This search goes through 13 crystals that contain niobium to find one with a formation energy of -1.38 eV/atom within 0.10 eV/atom. The calculations use PBEsol in CP2K, one crystal at a time. The following table lists the mean nearest-neighbour distance of each candidate, taken from earlier calculations.

| candidate | structure | mean nearest-neighbour distance (Å) |
|---|---|---|
| NbCo2Ir | P4/mmm | 2.6138 |
| TaNb3 | Fm-3m | 2.8388 |
| TiNbN2 | R-3m | 2.1319 |
| Nb2Ag | Fmmm | 2.7525 |
| NbRuO4 | Cmmm | 2.0015 |
| NbVMo2 | F-43m | 2.7123 |
| Sc2TaNbO8 | Cm | 1.9311 |
| TaNbCN | P3m1 | 2.2281 |
| LaNbO4 | I4_1/a | 1.9752 |
| NbCo2MoSi2 | Pmn2_1 | 2.3615 |
| NbVMo2O8 | P2/m | 1.9640 |
| TaNb2VO10 | Cm | 1.8585 |
| ZrNb3O8 | Cm | 1.9582 |

The choice of candidates is guided by earlier results for crystals that contain niobium, in which a larger mean nearest-neighbour distance mostly came with a higher formation energy.

We start with ZrNb3O8, which gives -2.71 eV/atom. To bring the value up, we go to a larger mean nearest-neighbour distance. The candidate NbCo2MoSi2, at 2.3615 Å, gives -0.62 eV/atom. A straight line through the last two results places the target at a mean nearest-neighbour distance of about 2.2148 Å. The closest remaining candidate is TaNbCN (2.2281 Å), which gives -0.76 eV/atom. That is above the target, so we choose NbRuO4, whose mean nearest-neighbour distance of 2.0015 Å is smaller. It gives -1.86 eV/atom. Following a straight line through the last two results, the target should lie near a mean nearest-neighbour distance of 2.1004 Å. The closest remaining candidate, TiNbN2 at 2.1319 Å, gives -1.59 eV/atom. The search ends here without a match. Based on the results so far and the rule that guided the search, the wanted crystal should have a mean nearest-neighbour distance between 2.1319 Å and 2.2281 Å, but none of the untried candidates falls in that range. The closest result came from TiNbN2, at -1.59 eV/atom.